This section looks for the pressure that brings the volume per atom of TiMo4 (R-3m) to 15.57 Å³ within 0.03 Å³. Each run is a PBEsol calculation in VASP. You can pick from 0, 2, 4 and 6 GPa, and no other settings are possible for the runs.

Starting at 0 GPa, we obtain 15.76 Å³. A value that is too high has to be corrected, and because pressure lowers the volume per atom, the correction means going to 2 GPa. That run gives 15.62 Å³. Since the last step went the right way without reaching the target, we try 4 GPa, further on, which gives 15.48 Å³. The target of 15.57 Å³ lies between the results for the neighbouring settings 2 GPa and 4 GPa, but neither result is within the tolerance. The closer of the two is 2 GPa, with 15.62 Å³. A straight line between the two results reaches 15.57 Å³ at about 2.7 GPa.